### Tuning the density of LaS (rock salt) by biaxial strain in the (001) plane

Aim: find the biaxial strain in the (001) plane at which LaS (rock salt) has a density of 5.54 g/cm³, within 0.01 g/cm³. The runs use PBE in CP2K. Only -2.4, -1.6, -0.8 and 0 % are on offer as run settings.

The first run, at -2.4 %, gives 5.78 g/cm³.

Because stretching a crystal usually lowers its density, and the current value is too high, -1.6 % is the setting to try next. It gives 5.70 g/cm³.

On a straight line through the last two results, the target would lie at about 0.00 %. The nearest setting to hand is 0 %. It gives 5.54 g/cm³.

Inside the tolerance, so no further runs are needed. Three runs in all.